# GaCuO2 (R-3m): adjusting biaxial strain in the (0001) plane to reach a set minimum direct gap

Runs with GLLB-SC in GPAW search for the biaxial strain in the (0001) plane that brings the minimum direct gap of GaCuO2 (R-3m) to 2.92 eV, within 0.01 eV. The crystal structures were relaxed beforehand with PBEsol. At -1, 0, +1 and +2 % a run is possible, and at no other setting.

The first run, at 0 %, gives 2.97 eV. Above target. A second run at −1 % is needed to see the direction, and it gives 3.00 eV.

Drawing a straight line through the last two results puts the target at about +1.7 %. The run at +2 %, the nearest setting, gives 2.87 eV. The last two results, joined by a straight line, point to about +0.8 %. At +1 %, the closest setting, the value is 2.92 eV. That is within the tolerance of the target, so the search ends.